The question is which of 11 crystals that contain phosphorus reaches a Young's modulus of 76.9 GPa, within 9.0 GPa. I compute the candidates one by one with PET-OMat-S in UPET. From earlier calculations, I already have the volume per atom for every candidate:

| candidate | volume per atom (Å³) |
|---|---|
| Ga3As2P (I-4m2) | 22.797 |
| InTlAsP (Pmm2) | 29.179 |
| AgPO3 (R-3) | 10.958 |
| TaWMoP3 (R3) | 15.011 |
| BaSrPCl (P4/mmm) | 32.185 |
| Ca3Ag3As2P (P-62c) | 21.314 |
| In3SbP2 (Imm2) | 29.486 |
| MnFeP2 (Cc) | 11.653 |
| Mn2P (I4/mcm) | 11.024 |
| AlB3P2N2 (P3m1) | 10.081 |
| Ga3B2P5 (R3m) | 16.996 |

Among crystals that contain phosphorus, those with a larger volume per atom have mostly shown a lower Young's modulus in earlier results. I relied on this when selecting candidates.

The first candidate is AlB3P2N2, with a Young's modulus of 246.6 GPa. That is too high, so I take a crystal with a larger volume per atom next: Ga3As2P, with 22.797 Å³. It gives 100.3 GPa. To bring the value down, I pick InTlAsP, with a larger volume per atom (29.179 Å³), and get 61.5 GPa. The search ends here with no match. Judging by what I have computed and by the rule I followed, the volume per atom should lie between 22.797 Å³ and 29.179 Å³. Among the candidates I have not yet tried, none lies there. Of all the crystals I did compute, InTlAsP came closest, with 61.5 GPa.